Searching point defects in crystals that contain arsenic for a given change in volume per atom

Among 13 point defects in crystals that contain arsenic, one with a change in volume per atom of −0.7 %, within 0.1 %, is wanted. Calculations with r2SCAN in the unnamed plane-wave code treat one candidate at a time.

The distance to the site's neighbours of each candidate has been calculated before. The table that follows reports these results.

```
candidate	crystal structure	defect	mean distance to neighbours (Å)
Ga7Sb6As	R3m	S-doped, cell of 42 atoms	2.5216
In7As6P	R3	Zn-doped, cell of 28 atoms	2.4609
In4SbAs2P	P3m1	Ge-doped, cell of 32 atoms	2.6032
Ga3SbAs2	P3m1	12.5% C	2.0614
LaPd2As2	I4/mmm	Au-doped, cell of 25 atoms	2.6390
CdSnAs2	I-42d	Zn-doped, cell of 32 atoms	2.5198
GaNiPdAs	Pmn2_1	Pt-doped, cell of 32 atoms	2.6797
Ta2AsP	Imm2	Zr-doped, cell of 36 atoms	2.6243
Ca3As2P	P-62m	La-doped, cell of 36 atoms	3.0087
GaAl3As4	Amm2	Si-doped, cell of 64 atoms	2.4002
Al2In3As5	R3m	Mg-doped, cell of 40 atoms	2.5611
BaRu2As2	I4/mmm	Sb-doped, cell of 25 atoms	2.5664
Al7GaAs8	P-4m2	Pb-doped, cell of 32 atoms	2.7607
```

Earlier work on point defects in crystals that contain arsenic shows a common tendency. Those with the larger distance to the site's neighbours mostly also have the larger change in volume per atom. The next candidate is chosen with this in mind.

The search starts with Sb-doped BaRu2As2. The result is 1.6 %.

The value lies above the target. A smaller distance to the site's neighbours is called for, and Zn-doped In7As6P, at 2.4609 Å, gives −1.8 %.

A linear estimate gives a distance to the site's neighbours of about 2.4950 Å for the target. Of the candidates left, Zn-doped CdSnAs2 lies closest, at 2.5198 Å. It gives −1.4 %.

The next candidate, Mg-doped Al2In3As5, has a larger distance to the site's neighbours of 2.5611 Å, since the last result was too low. It gives −0.5 %.

The next candidate, S-doped Ga7Sb6As, has a smaller distance to the site's neighbours of 2.5216 Å, since the last result was too high. It gives −0.7 %.

The tolerance is satisfied. The search ends with this crystal.